Among 8 point defects in crystals that contain selenium, which reaches a change in volume per atom of 12.97 % to within 0.10 %? Calculations with VASP at the optB86b-vdW level, one crystal at a time, decide it.

Below are the distances to the site's neighbours of the candidates, as found in earlier calculations.

| candidate | crystal structure | defect | mean distance to neighbours (Å) |
|---|---|---|---|
| Hf2TeSe2S | P3m1 | Br-doped, +1.2% biaxial strain in the (0001) plane, cell of 24 atoms | 2.8133 |
| WTeSe | P-6m2 | Mo-doped, cell of 24 atoms | 2.7107 |
| PdSe2 | Pa-3 | 12.5% Co | 2.4197 |
| Bi2TeSe2 | R-3m | 25% As | 2.8421 |
| PbSe | rock salt | Ru-doped, cell of 54 atoms | 2.6030 |
| BiSeI | Pnma | 25% As | 2.8196 |
| TaSe2 | P6_3/mmc | 25% V | 2.5192 |
| TiSe | Pnma | 25% Sn | 3.0139 |

The choice is guided by earlier results for point defects in crystals that contain selenium: where the distance to the site's neighbours is larger, the change in volume per atom is mostly larger.

Starting with Ru-doped PbSe, the change in volume per atom comes out as −1.90 %. Below the target, hence TiSe with 25% Sn next, whose distance to the site's neighbours of 3.0139 Å is larger. Result: 13.03 %. The result is within tolerance, so this is the crystal sought, and the search ends after two runs.